This search looks for the pressure that brings the volume per atom of GdN (rock salt) to 14.0 Å³. A deviation of up to 0.1 Å³ is accepted. All runs use PBEsol in VASP 6.6.1. The set of possible settings was limited to 0, 4, 8 and 12 GPa.

The starting point is 0 GPa. It gives 14.9 Å³.

The result so far is too high. It is known that pressure lowers the volume per atom. The next run therefore uses 4 GPa. It gives 14.6 Å³.

By a linear estimate, the target lies at roughly 12.0 GPa. The run is made at 12 GPa, the nearest available setting. It returns 14.0 Å³.

This is close enough to the target value of 14.0 Å³. The search therefore ends.

The table below lists all runs described above, in the order in which they were made.

```
pressure (GPa)  volume per atom (Å³)
0                               14.9
4                               14.6
12                              14.0
```